Finding the biaxial strain in the (0001) plane that sets the density of GeSnSeS3 (P3m1)

The aim is to find the biaxial strain in the (0001) plane at which GeSnSeS3 (P3m1) has a density of 4.864 g/cm³ within 0.010 g/cm³, using LDA calculations in SIESTA. Runs are available only at -4.5, -3, -1.5 and 0 %.

At 0 %, the starting point, the result is 4.806 g/cm³. The current value is too low, and stretching a crystal usually lowers its density. This points to -3 % as the next setting. It gives 4.935 g/cm³. From the last two runs, a straight line places the target at roughly -1.3 %, so the nearest available setting, -1.5 %, is run next and gives 4.866 g/cm³. This is within the tolerance, and the search ends.